Target: a lattice parameter c of 6.2711 Å ± 0.0100 Å for Ti7NiSi8 (Cm). Runs with PBE in VASP 6.6.1 vary the pressure until the target is met. Runs are possible only at 0, 4, 8, 12 and 16 GPa.

We start at 4 GPa and get 6.4766 Å. The current result is too high. It is known that pressure usually shortens the lattice parameters. This points to 8 GPa, which gives 6.4029 Å. The last two runs, joined by a straight line, point to about 15.2 GPa. The next run, at 16 GPa, the nearest available setting, gives 6.2775 Å. The value falls within the tolerance. No further run is needed.